At which biaxial strain in the (0001) plane does VSnSe2S2 (P3m1) attain a density of 5.08 g/cm³, within 0.01 g/cm³? The question was addressed by a series of rev-vdW-DF2 calculations in VASP 6.6.1. No settings other than -1.6, -0.8, 0, +0.8 and +1.6 % are accessible in the calculations.

An initial calculation at -0.8 % resulted in 5.03 g/cm³. It is known that stretching a crystal usually lowers its density. Because the current value is too low, -1.6 % was chosen next, and it yielded 5.08 g/cm³. The required value of 5.08 g/cm³ is reproduced within the tolerance. No further settings were tried.